To establish the biaxial strain in the (001) plane that gives FeMoSi2 (P2_1) a maximum atomic spin moment of 0.39 μB, within 0.01 μB, a series of PBEsol calculations is run in VASP. Calculations are available only at -1, 0, +1 and +2 %.

Starting at 0 %, the calculation gives 0.27 μB. The value lies below the target, but with only one point the direction in which to proceed is undetermined. A run at +2 % gives 0.39 μB. The result meets the target of 0.39 μB within the tolerance, so the search stops after two runs.